## Worked solution: a target band gap among crystals that contain beryllium

Question: which of these 10 crystals that contain beryllium reaches a band gap of 2.300 eV, within 0.300 eV? I answer it by calculating candidates one by one with PBEsol in VASP 6.6.1. From earlier calculations, the candidates have the following formation energies.

```
candidate,structure,formation energy (eV/atom)
Be3B2O6,P4_2/mnm,-2.453
Zn3BeSe4,P3m1,-0.665
CsNaBeF4,P6_3,-3.034
BeHgS2,P4/mmm,-0.033
CsBe4P3,P4/mmm,-0.384
LiBePS4,I-4,-0.751
BeCd2HgSe4,Pmm2,-0.484
BeCo2Si,Heusler,-0.676
BeGeAs2,R3m,-0.105
LaScBe2O5,Cc,-3.160
```

Earlier results for crystals that contain beryllium show that those with a higher formation energy mostly have a smaller band gap. I use this to choose the next candidate.

The first candidate is Be3B2O6. Its band gap is 7.411 eV. The result is above the target. Next I try BeGeAs2, whose formation energy is higher (−0.105 eV/atom), and obtain 0.000 eV. A straight line through the last two results puts the target at a formation energy of about −0.834 eV/atom. Of the crystals left, LiBePS4 comes nearest (−0.751 eV/atom), and it gives 2.614 eV. I draw a straight line through the last two results. It meets the target at a formation energy near −0.673 eV/atom, so I take BeCo2Si, with −0.676 eV/atom, and get 0.000 eV. Answer: no match found. Going by the results so far and the rule I followed, the formation energy of the wanted crystal should lie between −0.751 eV/atom and −0.676 eV/atom. No untried candidate falls in this interval. The nearest value came from LiBePS4, with 2.614 eV.